### Share of Mg replaced by Zn and the maximum zone-centre vibration frequency of MgO (rock salt)

For MgO (rock salt), the question is which share of Mg replaced by Zn gives a maximum zone-centre vibration frequency of 539.40 cm⁻¹ within 4.00 cm⁻¹. Each run is a PBEsol calculation in VASP 6.6.1. Calculations are available only at 0, 25, 50, 75 and 100 %.

First run: 75 %, giving 474.57 cm⁻¹.
The value lies below the target, and a probe at 25 % follows to find the direction. It returns 516.64 cm⁻¹.
Since the last step fell short in the right direction, the search moves on to 0 %. The result is 540.41 cm⁻¹.
The result meets the target of 539.40 cm⁻¹ within the tolerance. The search is complete.
The runs, interpolated, place exactly 539.40 cm⁻¹ near 1.1 %.